This search looks for a formation energy of −0.3638 eV/atom, within 0.0200 eV/atom, among 10 crystals of space group P4/mmm that contain ruthenium, calculating one candidate at a time with PET-OMAD-S in UPET. Earlier calculations give the mean nearest-neighbour distance of each candidate:

```
candidate  mean nearest-neighbour distance (Å)
Al2RhRu                                   2.56
IrRuSi2                                   2.54
Nb2CuRu                                   2.71
ZnRu2Si                                   2.51
NbAlRu2                                   2.64
AgRu3                                     2.64
TiNb2Ru3                                  2.67
TiNb4Ru5                                  2.69
Ti2Ru3Mo                                  2.62
Ti2CuRu                                   2.63
```

Earlier results for crystals of space group P4/mmm that contain ruthenium show that a larger mean nearest-neighbour distance mostly goes with a higher formation energy. This guides the choice.

The first run, on Nb2CuRu, yields −0.0032 eV/atom. A smaller mean nearest-neighbour distance should lower the result, so NbAlRu2 (2.64 Å) follows and gives −0.5674 eV/atom. A straight line through the last two results puts the target at a mean nearest-neighbour distance of about 2.67 Å. Of the remaining candidates, TiNb2Ru3 comes nearest, at 2.67 Å, and gives −0.3688 eV/atom. This crystal is the one sought, and the search ends.